## Solving for the biaxial strain in the (010) plane at which HfSi2GeO8 (Pm) reaches a target effective hole mass

The question is at which biaxial strain in the (010) plane the effective hole mass of HfSi2GeO8 (Pm) reaches 1.572 mₑ. A tolerance of 0.010 mₑ is allowed. Calculations with PBE in SIESTA answer it. The crystal structures were relaxed beforehand with PBEsol. Only the following settings can be computed: -1.5, 0, +1.5 and +3 %.

First run: at 0 %, the value is 1.641 mₑ. This is too high. One run does not show which way to go. A second run at -1.5 % gives 1.569 mₑ. The target of 1.572 mₑ is met within the tolerance. The search stops here.